# Finding the pressure that gives SiC (P6_3mc) a wanted volume per atom

Using PBE+D4 in CP2K 2026.2, we calculate the volume per atom of SiC (P6_3mc) at several values of the pressure until it reaches 9.883 Å³, within 0.020 Å³. Here the available settings are 0, 3, 6 and 9 GPa, and results exist for no others.

The search opens with a run at 0 GPa, which gives 10.272 Å³. As the value we have is too high, we use the fact that pressure lowers the volume per atom to decide where to go next. This points to 3 GPa, for which the calculation gives 10.136 Å³. Taking the last two runs as points on a straight line puts the target at roughly 8.6 GPa. Running at 9 GPa, as near to that as the settings allow, gives 9.887 Å³. This is within the tolerance, so the search ends here after three runs.